This section determines the strain along [0001] under uniaxial stress for which CoPd (WC type) attains a uniaxial stress of 3.8 GPa, to within 0.4 GPa, using MACE-MPA-0 calculations in MACE. Only the settings -1.5, -0.75, +0.75 and +1.5 % are available for the runs.

As a starting point, a run at −1.5 % yields −4.3 GPa. So far the value is too low. Since more stretching needs more tensile stress, the next setting should lie on the side that corrects this, and −0.75 % was chosen. It gave −2.1 GPa.

By a linear estimate from the two most recent runs, the target lies at about +1.26 %. The calculation at the nearest available setting, +1.5 %, gives 4.0 GPa. With 4.0 GPa at +1.5 %, the target of 3.8 GPa is met, after three runs in total.